Finding the pressure that gives TeI2 (rutile) the wanted lattice parameter c

Which pressure gives TeI2 (rutile) a lattice parameter c of 3.9917 Å, within 0.0070 Å? Calculations with PBE+D3(BJ) in ABINIT settle this. Only 0, 0.5, 1 and 2 GPa are available as settings for the runs.

At 0 GPa, the first calculation yields 4.0759 Å.

With the value too high, we turn to 1 GPa, because pressure usually shortens the lattice parameters. This run gives 3.9935 Å. This meets the target of 3.9917 Å within the tolerance, which ends the search after two runs.